Among 13 crystals that contain silicon, we are looking for one with a minimum direct gap of 3.3 eV, within 0.1 eV. We compute the minimum direct gap for one crystal after another, using PBE+D3 in VASP. We took the structures as relaxed with PBE and did not relax them again. Here is the mean atomic mass of each candidate, known before the search starts.

| candidate | structure | mean atomic mass (u) |
|---|---|---|
| SiO2 | P4_12_12 | 20.0 |
| SiGeO4 | C2 | 27.5 |
| Si3SnC4 | P3m1 | 31.4 |
| SiO2 | C2 | 20.0 |
| MgSiO3 | R-3 | 20.1 |
| SiCO4 | C222_1 | 17.3 |
| SiC | zinc blende | 20.0 |
| Si3Ge3N8 | Pm | 29.6 |
| SiGeO4 | P2_1/c | 27.5 |
| SiO2 | P6_322 | 20.0 |
| SiC | P6_3mc | 20.0 |
| Si2PbC3 | Imm2 | 49.9 |
| Na4SiO4 | P-1 | 20.4 |

To choose the next candidate, we lean on earlier results for crystals that contain silicon, which show that those with a higher mean atomic mass mostly have a smaller minimum direct gap.

Starting with SiGeO4 (P2_1/c), the minimum direct gap is 2.7 eV. With the value below the target, MgSiO3 is tried next for its lower mean atomic mass of 20.1 u. The result is 5.9 eV. The result exceeds the target. The next choice, Na4SiO4, has a higher mean atomic mass of 20.4 u and gives 3.3 eV. So this crystal is the one we wanted, and we are done.